**Finding the biaxial strain in the (0001) plane that gives GaBAs2 (R3m) the wanted density**

For GaBAs2 (R3m), we look for the biaxial strain in the (0001) plane at which the density comes to 5.179 g/cm³, allowing 0.010 g/cm³ either way. We use r2SCAN in GPAW 26.7.0 for each calculation. The available settings are 0, +0.8, +1.6 and +2.4 %, and runs can only be done at these values.

The first run, at +1.6 %, gives 5.111 g/cm³.

Our result is too low, so we need to move the setting. We know that stretching a crystal usually lowers its density. That points us to +0.8 %, which gives 5.178 g/cm³. Good, that lies within the tolerance of the target value. The search ends here.